# Finding the pressure that gives InAu4Sb (F-43m) a target change in volume per atom

Here we search for the pressure that brings the change in volume per atom of InAu4Sb (F-43m) to -5.69 % within 0.30 %, using SevenNet-0 in SevenNet. We can only run the calculation at the following settings: 2, 4, 6 and 8 GPa.

At 4 GPa, the starting point, the result is -4.09 %. The value is above the target, but one run does not show the direction. So we try 6 GPa, which gives -5.77 %. With this, we are within the tolerance of the target, and no further runs are needed.